Target defect formation energy: candidates from point defects in crystals that contain zirconium

Aim: find among 8 point defects in crystals that contain zirconium one whose defect formation energy is 8.419 eV, within 0.200 eV. Candidates are run one by one with LDA in GPAW.

From earlier work, the outward shift of the neighbours of each candidate is as follows.

| candidate | crystal structure | defect | mean outward shift of neighbours (Å) |
|---|---|---|---|
| Zr3NbO8 | Pmm2 | Zr vacancy (site 2 of 2), cell of 23 atoms | 0.218 |
| ZrNbO4 | P-4m2 | Nb-on-Zr antisite, cell of 24 atoms | −0.033 |
| ZrHfO4 | P-4m2 | Zr vacancy, −0.75% biaxial strain in the (001) plane, cell of 23 atoms | 0.093 |
| ZrS2 | – | S-on-Zr antisite, sheet, cell of 36 atoms | −0.097 |
| Zr3TiC4 | Pm-3m | Ti vacancy, cell of 31 atoms | 0.178 |
| ZrSiS | P4/nmm | Zr vacancy, cell of 23 atoms | −0.011 |
| Zr2Ge2SeS | P4mm | Se vacancy, cell of 23 atoms | −0.011 |
| ZrBeSi | P6_3/mmc | Be-on-Si antisite, cell of 24 atoms | −0.070 |

Earlier results for point defects in crystals that contain zirconium show that those with a larger outward shift of the neighbours mostly have a higher defect formation energy, which guides the choice here.

We begin with the Zr vacancy in ZrSiS. Its defect formation energy is calculated as 4.848 eV.

Since that is too low, the Ti vacancy in Zr3TiC4 is run next for its larger outward shift of the neighbours (0.178 Å). It gives 8.559 eV.

This crystal is the one sought, and the search ends.